Target: density of 5.2 g/cm³, tolerance 0.2 g/cm³, among 10 crystals of space group I4/mcm. Density is computed per candidate, using PET-OMAD-S in UPET.

Mean atomic mass, already available, per candidate:

```
candidate,mean atomic mass (u)
SrBe2N2,27
LiInSe2,70
LaAlO3,43
Zr2Ni,80
Mn2P,47
TlAgI2,142
Ca5Ge3H,47
LiHF2,11
Ti5CoSb2,68
SrTiO3,37
```

The choice follows a trend seen before in crystals of space group I4/mcm. A higher mean atomic mass there mostly means a higher density. The first crystal calculated is Ti5CoSb2, with a density of 6.7 g/cm³. Result too high. Next candidate SrTiO3, mean atomic mass 37 u, lower than before. Result 5.2 g/cm³. Target met. This crystal ends the search after two runs.